### On the share of Zn replaced by Mg required for a given mean nearest-neighbour distance of Zn (hcp)

For Zn (hcp), the share of Zn replaced by Mg is sought at which the mean nearest-neighbour distance comes to 2.78 Å, within 0.02 Å. Each run is a calculation with MACE-MPA-0 in MACE. The set of settings at which calculations were possible is limited to 0, 25, 50, 87.5 and 100 %.

The search begins at 100 %, where the value obtained is 3.18 Å. A value that is too high at an extreme setting leaves only one direction open. Accordingly, 50 % was examined next, and it gave 2.84 Å. The value approached the target without reaching it, so the setting is taken further, to 25 %, where the result is 2.78 Å. This value meets the target of 2.78 Å within the tolerance, so no further runs are required.